Finding the share of S replaced by Te that gives AgPS3 (C2/m) a target density

For AgPS3 (C2/m), the share of S replaced by Te is sought at which the density comes to 5.87 g/cm³ (within 0.10 g/cm³). Calculations with PBE in VASP 6.6.1 were used for this. Runs can only be performed at the following settings: 0, 16.7, 50, 83.3 and 100 %.

The first run, at 83.3 %, gives 5.41 g/cm³.
Too low a value is obtained. To find the direction, a further run was made at 100 %, with a result of 5.84 g/cm³.
That lies within the tolerance, and no further runs were needed.